The task is to find the share of Ni replaced by Pt at which NiSe2 (CdI2 type) has a maximum zone-centre vibration frequency of 245.55 cm⁻¹. A result within 8.00 cm⁻¹ counts. We use r2SCAN+D3(BJ) in the unnamed code. The answer must come from the settings we can actually run. Those are 0, 33.3, 66.7 and 100 %, and only those.

The first run is at 0 %. It gives 277.11 cm⁻¹. We started at the extreme setting. The value was too high. So we can only move in one direction, and 66.7 % comes next. It gives 266.78 cm⁻¹. Right direction, too small a step. We continue to 100 %. There the value is 228.49 cm⁻¹. So the available settings are not fine enough. The target of 245.55 cm⁻¹ falls between the results for 66.7 % and 100 %, two neighbours, and both miss. The closer result is for 100 %: 228.49 cm⁻¹. A linear estimate places the target at about 85 %.